Using PBEsol in VASP, runs at several settings of the biaxial strain in the (0001) plane are made until the in-plane stress of Al3Cu2 (P-3m1) lies within 0.4 GPa of -4.5 GPa. The available settings are limited to -1.6, -0.8, +0.8 and +1.6 %.

The search begins at +1.6 %, with a result of 3.8 GPa. The value so far is too high. Since more stretching needs more tensile stress, the next setting is +0.8 %, which gives 2.0 GPa.

A straight line through the two latest runs meets the target at roughly -2.09 %. The next run is therefore at -1.6 %, the nearest available setting, giving -4.6 GPa. The target value -4.5 GPa is reached within the tolerance, which ends the search.

The complete sequence of runs described above is given in the following table.

| strain (%) | in-plane stress (GPa) |
|---|---|
| 1.6 | 3.8 |
| 0.8 | 2.0 |
| -1.6 | -4.6 |